**Locating a crystal of specified band gap among crystals of three elements**

The task is to find, among 10 crystals of three elements, one with a band gap of 1.7 eV to within 0.1 eV. Candidates are calculated one by one with G0W0@PBE in VASP. The crystal structures had previously been relaxed with PBEsol. The known mean atomic masses of the candidates are as follows.

\begin{tabular}{lr}
\hline
candidate & mean atomic mass (u) \\
\hline
Ga3InO6 (Cm) & 42.00 \\
GaInS3 (R3c) & 56.14 \\
SnC3O8 (C2) & 23.56 \\
Na2NiO2 (Immm) & 27.33 \\
AlGa2P3 (P3m1) & 43.23 \\
FeTeSe (Pmn2\_1) & 87.47 \\
Ba2RuH6 (Fm-3m) & 42.42 \\
Be4Se3S (P-43m) & 38.13 \\
Ga2CS (R3m) & 45.88 \\
ScTaO4 (P-4m2) & 48.32 \\
\hline
\end{tabular}

The choice is guided by earlier results for crystals of three elements, in which a higher mean atomic mass is mostly accompanied by a smaller band gap. Starting with ScTaO4, one obtains 3.8 eV. The value lies above the target, so FeTeSe, whose mean atomic mass of 87.47 u is higher, is calculated next, giving 0.6 eV. The value lies below the target, so GaInS3, whose mean atomic mass of 56.14 u is lower, is calculated next, giving 1.1 eV. The search ended without a match. On the results so far and the rule that guided the search, the wanted crystal should have a mean atomic mass between 48.32 u and 56.14 u, but none of the untried candidates falls within that range. The closest result was that of GaInS3, at 1.1 eV.